**Matching a set net spin moment per atom within crystals of space group P3m1**

We look among 10 crystals of space group P3m1 for one whose net spin moment per atom is 0.73 μB, to within 0.05 μB. Each candidate is calculated separately with r2SCAN in VASP 6.6.1. From earlier calculations, the volume per atom of each candidate is already known:

```
candidate   volume per atom (Å³)
MgCd2NiO4                 13.868
V2CoNi2Si4                13.333
CoNiPt2                   13.412
CoCuMo2                   13.799
TaCrWN3                   10.146
NbCrSi3C5                 11.303
Mn4Hg2SeS5                24.116
NiPt2Rh                   14.147
GdLuO3                    13.498
Zn5CuO6                   11.819
```

Earlier results on crystals of space group P3m1 link the two properties. Where the volume per atom is larger, the net spin moment per atom is mostly larger as well, and this guides which candidate to try.

1. First candidate: Mn4Hg2SeS5. Its net spin moment per atom comes out at 1.67 μB.
2. Since that is too high, we pick a crystal with a smaller volume per atom, namely MgCd2NiO4 at 13.868 Å³. It gives 0.26 μB.
3. Too low, so we go to a larger volume per atom: NiPt2Rh (14.147 Å³), which gives 0.72 μB.

That fits, so the search stops with this crystal after three runs.